## Selection of crystals of space group Pm that contain nitrogen by longitudinal speed of sound

Among 11 crystals of space group Pm that contain nitrogen, a crystal with a longitudinal speed of sound of 6.598 km/s within 0.100 km/s is sought. The longitudinal speed of sound is obtained for one candidate after another from PET-MAD-S 1.6 calculations in UPET.

Known values of the mean atomic mass for the candidates are as follows.

```
candidate	mean atomic mass (u)
AlGa5As3P2N	56.4
ScAl2InN4	33.7
Hf2TaCN2	96.3
SiGeSnN4	39.4
ScAlIn2N4	44.7
Ta8CN7	97.4
Si2SnN4	33.0
Ta2WMoCN	111.3
AlGa5As3N3	53.5
Si3CN4	19.0
NbW2CN2	83.4
```

Among crystals of space group Pm that contain nitrogen, a higher mean atomic mass has in earlier results mostly gone with a lower longitudinal speed of sound. The choice of candidates is guided accordingly.

1. For Si3CN4, the first candidate, the calculated longitudinal speed of sound is 9.683 km/s.
2. To lower the result, the next crystal has a higher mean atomic mass: NbW2CN2, at 83.4 u. Its calculation gives 6.202 km/s.
3. To raise the result, the next crystal has a lower mean atomic mass: AlGa5As3P2N, at 56.4 u. Its calculation gives 5.448 km/s.
4. Contrary to the rule of thumb, the result for AlGa5As3P2N is further from the target than before. This shows that the mean atomic mass is not all that matters, and the search goes on. Since the result falls short of the target, the next candidate should have a lower mean atomic mass. This is ScAl2InN4 (33.7 u), which gives 7.842 km/s.
5. Using a linear estimate from the last two results, the target corresponds to a mean atomic mass of about 45.5 u. ScAlIn2N4 is closest with 44.7 u, and its calculation yields 6.646 km/s.

This is the crystal that was sought, and the search ends.